### Finding a target formation energy in crystals of space group Cmmm

This search covers 14 crystals of space group Cmmm. The target is a formation energy of -1.6230 eV/atom, within 0.0700 eV/atom, and each candidate gets its own optB88-vdW run in SIESTA.

We already have the mean nearest-neighbour distance of every candidate from earlier calculations. The table shows them.

| candidate | mean nearest-neighbour distance (Å) |
|---|---|
| ZrTiNi4Si4 | 2.3885 |
| WSi | 2.5654 |
| Rb2Pt3Se2S2 | 2.6847 |
| MnFe3 | 2.4371 |
| Zn2SnO4 | 1.9867 |
| TiMo | 2.6682 |
| Sc2AlInN4 | 2.1885 |
| Zn2GeO4 | 1.9253 |
| ZrTi2VSi4 | 2.6003 |
| ZrSi | 2.7449 |
| ZrTi2NbSi4 | 2.6431 |
| ZrHfNi4Si4 | 2.4005 |
| LiTa2AgS6 | 2.4885 |
| Ta2O5 | 1.9446 |

For crystals of space group Cmmm, those with a larger mean nearest-neighbour distance mostly have a higher formation energy. We use this to choose the next candidate.

First candidate: ZrHfNi4Si4, with -0.7200 eV/atom.

This is too high, so we pick a crystal with a smaller mean nearest-neighbour distance: Sc2AlInN4, at 2.1885 Å. It gives -1.5419 eV/atom.

Above target. Zn2SnO4 has a smaller mean nearest-neighbour distance, 1.9867 Å, and gives -1.6561 eV/atom.

That matches -1.6230 eV/atom. The search ends after three runs.